**Cu3N (Pm-3m): pressure against uniaxial strain along z**

We look for the uniaxial strain along z that brings the pressure of Cu3N (Pm-3m) to -0.9 GPa. A deviation of 0.1 GPa is allowed. The method is LDA, in the unnamed plane-wave code. The choice of setting is limited to +0.6, +1.2, +1.8 and +2.4 %.

We begin at +1.2 % and get -1.7 GPa.
The value so far is too low. We know that stretching a crystal lowers the pressure in it. So the next setting is +0.6 %. It gives -0.9 GPa.
The value lies within the tolerance, so we stop.